Among 14 crystals that contain barium, we seek one with a formation energy of -2.933 eV/atom ± 0.100 eV/atom, computing candidates in turn with SevenNet-0 using SevenNet 0.13.0.

Each candidate's mean nearest-neighbour distance, taken from earlier calculations, is listed in the table.

```
candidate           structure  mean nearest-neighbour distance (Å)
Ba3HfO5                I4/mcm                                 2.32
Ba2TiSnO6                Amm2                                 2.15
BaNbMnAs2               I-4m2                                 2.74
Ba2CaPb3O9              P-3m1                                 2.32
Ba2CrHgS4              P4/mmm                                 2.57
BaPbCl2F2                R-3m                                 2.83
BaSrHf2O6                 R3m                                 2.25
BaCaTi2O6                Pmm2                                 2.03
Ba3SiS                  Pm-3m                                 3.18
BaTaO3       cubic perovskite                                 2.24
Ba4Mg2P3Cl3              C2/m                                 2.81
K2BaGeO4                  I-4                                 2.13
KBa4Bi3O               I4/mcm                                 2.98
BaSrHf2O6               I-42m                                 2.23
```

Guided by earlier results, in which crystals that contain barium with a larger mean nearest-neighbour distance mostly show a higher formation energy, the search proceeds accordingly.

The first candidate, BaSrHf2O6 (I-42m), gives -3.414 eV/atom.

Too low. A larger mean nearest-neighbour distance is needed, so Ba3HfO5 (mean nearest-neighbour distance 2.32 Å) is calculated, giving -2.919 eV/atom.

The search stops here: this is the crystal sought.